To find the biaxial strain in the (001) plane at which Mg4Te3S (P-4m2) attains a mean nearest-neighbour distance of 2.670 Å, within 0.001 Å, we performed a series of PBEsol calculations with GPAW 26.7.0. Since runs are possible only at -0.75, 0, +0.75 and +1.5 %, the answer is restricted to these values.

The first calculation, at +1.5 %, gives 2.676 Å. It is known that stretching a crystal usually moves its atoms apart. As the current result was too high, this pointed to +0.75 % as the next setting, and the run there gave 2.673 Å. From a linear estimate through the previous two runs, the target should lie at about 0.00 %. The closest setting that can be used is 0 %, and it gives 2.670 Å. The result is thus within the tolerance, and the search concluded after three runs in total.